# Matching a required transverse speed of sound within crystals of space group P-3m1

Among 10 crystals of space group P-3m1, one with a transverse speed of sound of 1.4 km/s (tolerance 0.1 km/s) is sought. The transverse speed of sound is calculated candidate by candidate using PBEsol in the unnamed plane-wave code. For each candidate, the mean atomic mass is known in advance:

```
candidate   mean atomic mass (u)
CuAgGe2                    79.17
AgPtBi2                   180.23
ZrHf2CN2                   81.37
Ba3HfTi2O9                 55.35
Ba3Zr2HfO9                 61.13
HfTi2C2N                   52.04
Hf2TaC3                    95.66
MgPb2S3                    89.15
Cd2SnS3                    73.28
TiAlWC                     67.67
```

Earlier results for crystals of space group P-3m1 show that those with a higher mean atomic mass mostly have a lower transverse speed of sound, which guides the choice of candidate. Ba3Zr2HfO9 is tried first and gives 3.8 km/s. As the result is too high, the search moves to a higher mean atomic mass, choosing Hf2TaC3 (95.66 u). This gives 4.0 km/s. Against expectation, the value for Hf2TaC3 is further from the target, so the mean atomic mass is only part of the picture. As the result is too high, the search moves to a higher mean atomic mass, choosing AgPtBi2 (180.23 u). This gives 1.4 km/s. This crystal is therefore the one that was looked for, and no further candidates need checking.